Which of 9 point defects in crystals that contain rubidium has a change in volume per atom of -5.967 %, within 0.200 %? The change in volume per atom was calculated for one candidate at a time with r2SCAN in GPAW. Earlier calculations provide the distance to the site's neighbours for every candidate, as given in the following table.

| candidate | crystal structure | defect | mean distance to neighbours (Å) |
|---|---|---|---|
| RbBi2 | cubic Laves | 25% Cd | 3.2353 |
| Rb2TeSe4 | C2/m | 25% Nb | 2.5098 |
| RbNaH2 | P4/mmm | Cs-doped, cell of 32 atoms | 2.8811 |
| RbCdF3 | cubic perovskite | Ba-doped, cell of 40 atoms | 2.9324 |
| Rb2SnF6 | P-3m1 | K-doped, cell of 27 atoms | 2.9898 |
| RbWN2F | P4/mmm | 25% C | 2.0839 |
| CsRbH2 | P4/mmm | Ba-doped, cell of 32 atoms | 2.9223 |
| Rb3KZnP2 | R3m | 12.5% Se | 2.3161 |
| RbLi2H3 | P-3m1 | 25% Mg | 2.1979 |

The selection is guided by earlier results for point defects in crystals that contain rubidium: in these, a larger distance to the site's neighbours mostly goes with a smaller change in volume per atom.

For Cs-doped RbNaH2, the first candidate, the calculated change in volume per atom is 2.379 %. To lower the result, a candidate with a larger distance to the site's neighbours is needed. RbBi2 with 25% Cd, at 3.2353 Å, gives -6.091 %. The result falls within the tolerance, so this crystal is the one that was looked for, and the search ends after two runs.